For ZnHg6Te6Se (R3m), the strain along [0001] under uniaxial stress was sought at which the density equalled 7.19 g/cm³ to within 0.01 g/cm³. The runs used optB88-vdW in SIESTA. Only the settings -1, 0, +1 and +2 % were available for the runs.

The first run, at 0 %, gave 7.22 g/cm³. The current value was too high, and stretching a crystal usually lowers its density. Accordingly, +2 % was chosen as the next setting. Its run gave 7.16 g/cm³. From the last two runs, a linear estimate placed the target near +1.0 %. The nearest available setting, +1 %, gave 7.19 g/cm³. The tolerance was met at this point, and the search ended.